## Finding the strain along [001] under uniaxial stress that gives SnSiO4 (Cmmm) a chosen band gap

For SnSiO4 (Cmmm), the aim is a band gap of 1.77 eV, within 0.01 eV. The strain along [001] under uniaxial stress is varied, and each setting is calculated with PBEsol in Elk. The geometries used here come from an earlier relaxation with PBE. No settings other than -1, -0.5, 0, +0.5 and +1 % can be run.

The initial run is made at 0 % and gives 1.72 eV. Since the value is too low and one run gives no trend, a further run follows at +0.5 %. It gives 1.70 eV.

A linear estimate based on the two most recent runs gives about −1.25 %. The nearest setting available is −1 %, and the result there is 1.77 eV. The result lies within the tolerance. The setting −1 % gives 1.77 eV, which meets the target of 1.77 eV. In all, three runs were needed.